## Screening of crystals that contain aluminium for band gap

Calculations with HSE06 in PySCF are used to search 13 crystals that contain aluminium for a band gap of 2.548 eV, within 0.090 eV. One candidate is calculated at a time. The crystal structures used here had previously been relaxed with PBE. The mean atomic masses of the candidates are known beforehand and are tabulated below.

```json
[
  {"candidate": "Al2GaInN4", "structure": "P3m1", "mean atomic mass (u)": 37},
  {"candidate": "AlSb", "structure": "zinc blende", "mean atomic mass (u)": 74},
  {"candidate": "ScAl2InN4", "structure": "P3m1", "mean atomic mass (u)": 34},
  {"candidate": "AlIn2Sb2As", "structure": "P3m1", "mean atomic mass (u)": 96},
  {"candidate": "LiAlC", "structure": "P6_3/mmc", "mean atomic mass (u)": 15},
  {"candidate": "Al3SbP2", "structure": "P3m1", "mean atomic mass (u)": 44},
  {"candidate": "AlGaIn2Sb4", "structure": "P-4m2", "mean atomic mass (u)": 102},
  {"candidate": "Al4SbAs2P", "structure": "Amm2", "mean atomic mass (u)": 51},
  {"candidate": "AlCl3", "structure": "ReO3 type", "mean atomic mass (u)": 33},
  {"candidate": "AlGaIn2As2P2", "structure": "Pm", "mean atomic mass (u)": 67},
  {"candidate": "AlInP2", "structure": "R3m", "mean atomic mass (u)": 51},
  {"candidate": "AlGaCu2O4", "structure": "P-3m1", "mean atomic mass (u)": 36},
  {"candidate": "AlGaInN3", "structure": "P3m1", "mean atomic mass (u)": 42}
]
```

The selection relies on a trend seen in earlier results for crystals that contain aluminium: those with a higher mean atomic mass mostly have a smaller band gap. Starting with AlSb, the calculation yields a band gap of 1.736 eV. To raise the result, the next crystal has a lower mean atomic mass: AlInP2, at 51 u. Its calculation gives 2.092 eV. Using a linear estimate from the last two results, the target corresponds to a mean atomic mass of about 22 u. LiAlC is closest with 15 u, and its calculation yields 2.534 eV. The search is therefore complete, with this crystal as the result after three runs.